The target is a formation energy of −2.728 eV/atom, within 0.090 eV/atom. The candidates are 10 crystals that contain copper. One candidate at a time is calculated with r2SCAN in VASP. Each candidate has a mean nearest-neighbour distance from earlier calculations. These values are collected in the table.

```
candidate       structure  mean nearest-neighbour distance (Å)
InCu2               P-3m1                                 2.59
AlCuF4              P-43m                                 1.75
RbKInCuCl6           R-3m                                 2.70
LiCu2F4            spinel                                 1.97
Cu2Ge        antifluorite                                 2.44
VCuO3                 R-3                                 1.83
InCu2              I4/mmm                                 2.61
Zr4CuAg              C2/m                                 2.91
Al2Cu5Pt             R-3m                                 2.47
Al3CuAs2Se2         P-4m2                                 2.43
```

This search draws on earlier results for crystals that contain copper. In those, the formation energy was mostly higher when the mean nearest-neighbour distance was larger. The next candidate is chosen accordingly.

1. For Zr4CuAg, the first candidate, the formation energy is −0.108 eV/atom.
2. This is above the target. The next candidate should have a smaller mean nearest-neighbour distance. The choice is LiCu2F4 (1.97 Å), which gives −1.976 eV/atom.
3. The target is lower. Hence AlCuF4 is tried, whose mean nearest-neighbour distance is smaller at 1.75 Å. Its value is −2.752 eV/atom.

This crystal is the one that was looked for.